We want to find the shear strain between [0001] and [11-20] at which AlGaInAs3 (P3m1) has a minimum direct gap of 0.887 eV, within 0.005 eV. The runs are done with HSE06@PBE in GPAW. The crystal structures had been relaxed with PBEsol before these calculations. Keep in mind that calculations are available only at 0, +1.8, +3.6 and +5.4 %, so the answer has to be one of these settings.

Starting at 0 %, we find 0.901 eV. Result of the first run, at an extreme setting: too high. Settings on one side are therefore excluded, and +1.8 % is run next. It gives 0.885 eV. This meets the target of 0.887 eV within the tolerance, so no further runs are needed. For the record, interpolation between the runs places exactly 0.887 eV near +1.57 %.